This search asks which pressure gives MgTe (wurtzite) a density of 3.82 g/cm³, to within 0.03 g/cm³. Each step is a PBE calculation in the unnamed code. We can compute the crystal only at 0, 1.5, 3 and 6 GPa.

The first run, at 0 GPa, gives 3.66 g/cm³.
So far the result is too low, and physics points the way: pressure raises the density. The search therefore tries 1.5 GPa and obtains 3.81 g/cm³.
That meets the target of 3.82 g/cm³ within the tolerance, so no further runs are needed.